Here I determine the strain along [0001] under uniaxial stress at which Ni2Pd (P-3m1) reaches a density of 9.963 g/cm³, within 0.007 g/cm³, by calculation with PET-OMat-S in UPET. Only the following settings can be computed: -1, 0, +1 and +2 %.

Starting at 0 %, I get 9.916 g/cm³. The result is too low. I know that stretching a crystal usually lowers its density, so the next setting is -1 %. It gives 9.962 g/cm³. This is within the tolerance, so the search ends here after two runs.